For ZrC (rock salt) I look for the uniaxial strain along z at which the volume per atom comes to 12.71 Å³, within 0.02 Å³, using PBE calculations in the unnamed plane-wave code. I can only run the calculation at -3, -2.5, -2, -1.5, -1, -0.5, 0, +0.5, +1, +1.5, +2, +2.5 and +3 %, so I will restrict the search to these settings.

My first calculation is at 0 %. It gives 13.05 Å³.

I have a value that is too high. Because stretching a crystal usually gives it more volume, the next setting to try is −3 %, and it yields 12.66 Å³.

If the value changed linearly, the target would be reached at about −2.62 %. The closest available setting is −2.5 %. It gives 12.72 Å³.

This is near enough to 12.71 Å³, and the search is finished.